Among 12 crystals of space group I4/mmm that contain fluorine, a crystal with a volume per atom of 9.5 Å³ (tolerance 0.7 Å³) is sought. Each candidate is calculated separately with PET-MAD-S 1.6 in UPET. Known values of mean atomic mass for all candidates:

| candidate | mean atomic mass (u) |
|---|---|
| Cu3Br4F2 | 60.9 |
| Cs2InAgCl4F2 | 66.8 |
| ZnCd2Br4F2 | 72.0 |
| K2HgCl2F2 | 55.4 |
| Cs2SiCl2F4 | 49.0 |
| Cs2AgF4 | 64.2 |
| NaLi2F3 | 15.6 |
| Bi2Cl5F | 76.8 |
| K2MgCl2F2 | 30.2 |
| K3ScCl4F2 | 34.2 |
| K2PdF4 | 37.2 |
| Cs2MgH2F2 | 47.2 |

The choice is guided by earlier results for crystals of space group I4/mmm that contain fluorine: in these, the volume per atom is mostly larger where the mean atomic mass is higher.

Candidate 1: K2HgCl2F2. Calculated volume per atom: 27.4 Å³. The value is too high. NaLi2F3, with its lower mean atomic mass of 15.6 u, is calculated next and yields 9.7 Å³. This is the crystal that was looked for. No further candidates are examined.